Candidates for a given minimum direct gap among crystals of space group R3m

Among 10 crystals of space group R3m, a crystal with a minimum direct gap of 0.36 eV, within 0.04 eV, is sought. Candidates are calculated one after the other with PBEsol in GPAW. Below, the candidates are listed together with their mean nearest-neighbour distance, known from earlier calculations.

\begin{tabular}{lr}
\hline
candidate & mean nearest-neighbour distance (Å) \\
\hline
Zr2NiPtSn2 & 2.645 \\
Cs2GeI3Cl3 & 2.784 \\
CsGeI3 & 3.093 \\
CsGeCl3 & 2.699 \\
ZrHfGe2O6 & 1.993 \\
ScInCdO4 & 2.104 \\
GaCuPCl & 2.280 \\
Al3In2SbAs4 & 2.530 \\
CsGeBr3 & 2.883 \\
InPbAsSe & 2.717 \\
\hline
\end{tabular}

Among crystals of space group R3m, a larger mean nearest-neighbour distance has mostly been found together with a smaller minimum direct gap in earlier results. The choice of the next candidate is guided by this.

A first calculation was made for Zr2NiPtSn2, giving 1.04 eV.

The last result lies above the target, which points to a crystal with a larger mean nearest-neighbour distance. CsGeBr3, at 2.883 Å, produces 0.41 eV.

Since the result was too high, CsGeI3 was chosen next for its larger mean nearest-neighbour distance of 3.093 Å. A value of 0.38 eV was obtained.

Since this crystal meets the target, it is taken as the result of the search, which required three runs.